### Search among crystals that contain tantalum for a target maximum atomic spin moment

We searched 13 crystals that contain tantalum for one with a maximum atomic spin moment of 0.811 μB (within 0.100 μB). Candidates were calculated one after another with PBEsol in FLEUR MaX-R8.1. We did not relax the structures again. They had been relaxed earlier with PBE. Each candidate's density of states near the Fermi level had been calculated earlier. These values are given below.

| candidate | DOS within 0.2 eV of the Fermi level (states/eV per atom) |
|---|---|
| TaCo6W (P4/mmm) | 0.976 |
| TaNbMn2Ru4 (R-3m) | 0.754 |
| Ba2TaFeO6 (P4/mmm) | 0.235 |
| Ta3Mn3Sn2 (P-6m2) | 0.900 |
| TaFePb2O6 (P4/mmm) | 0.266 |
| TaVGe2 (R-3m) | 1.046 |
| TiTaO4 (Cmmm) | 0.531 |
| TaMn (Cmmm) | 1.026 |
| TaRuC2 (P4/mmm) | 0.747 |
| TiTaCoRu (P4mm) | 0.788 |
| TaMnP (P4/nmm) | 0.548 |
| TaNiO4 (Cmmm) | 0.365 |
| TiTaAg2 (P4/mmm) | 1.014 |

Earlier results had shown that, for crystals that contain tantalum, the density of states near the Fermi level and maximum atomic spin moment mostly move in opposite directions, a higher density of states near the Fermi level going with a smaller maximum atomic spin moment. This informed the choice. The search began with TaFePb2O6. Its maximum atomic spin moment was 3.448 μB. This was too high, so a crystal with a higher density of states near the Fermi level came next: Ta3Mn3Sn2, whose density of states near the Fermi level is 0.900 states/eV per atom. It gave 1.938 μB. The value was above the target. We moved to a higher density of states near the Fermi level and took TaMn (1.026 states/eV per atom), which gave 0.751 μB. That matched the target of 0.811 μB, and no further crystals were checked.